Locating a crystal with a specified effective electron mass among crystals of space group Cm that contain oxygen

Among 10 crystals of space group Cm that contain oxygen, we look for one whose effective electron mass lies within 0.1 mₑ of 0.4 mₑ. The calculations use VASP 6.6.1 at the PBEsol level, one candidate at a time. The geometries used here were obtained from an earlier relaxation with PBE.

The candidates and their band gap, as found in earlier calculations, are as follows.

```
candidate,band gap (eV)
Na4SiGeS4O2,2.47
MgZn3Cd2O6,0.47
ZrTa2HgO8,1.66
AlGaIn2O6,1.76
HfSiN2O,3.06
ZrTa2CdO8,3.15
SiGeO4,4.07
BaPbSO5,3.41
Zn2GaIn3O8,0.71
NaZr2HO5,2.83
```

Earlier results for crystals of space group Cm that contain oxygen show that those with a larger band gap mostly have a larger effective electron mass, and this guides the choice of the next candidate.

The calculation for BaPbSO5, the first candidate, yields an effective electron mass of 0.8 mₑ. Since the value is too high, NaZr2HO5 is tried next because of its smaller band gap of 2.83 eV. Its result is 1.4 mₑ. This goes against expectation: NaZr2HO5 brings the value further from the target, so factors other than the band gap play a part. The search proceeds. As the value exceeds the target, a crystal with a smaller band gap is chosen next. This is Zn2GaIn3O8, at 0.71 eV, and the result is 0.1 mₑ. The last result is short of the target, so the search moves to AlGaIn2O6, which has a larger band gap (1.76 eV). It returns 0.2 mₑ. As the value falls short of the target, a crystal with a larger band gap is chosen next. This is Na4SiGeS4O2, at 2.47 eV, and the result is 0.4 mₑ. This is the crystal the search was looking for, so it ends here.